### Finding the pressure at which TaNbCN (Cm) reaches a given Fermi velocity

The Fermi velocity of TaNbCN (Cm) depends on the pressure. We seek the setting that gives 3.42 ×10⁵ m/s, within 0.01 ×10⁵ m/s, using calculations with PBE in VASP 6.6.1. Runs may be carried out at 0, 1.5, 3, 4.5 and 6 GPa, and at no other settings.

At 0 GPa, the initial run gives 3.34 ×10⁵ m/s. The first run was placed at one end of the range of settings, and its result came out too low. Only settings on one side are left to try, so the search moves to 3 GPa, which gives 3.38 ×10⁵ m/s. A straight line through the last two runs reaches the target at about 6.0 GPa. The nearest available setting is 6 GPa, which gives 3.42 ×10⁵ m/s. This agrees with the target within the tolerance, and the search concludes.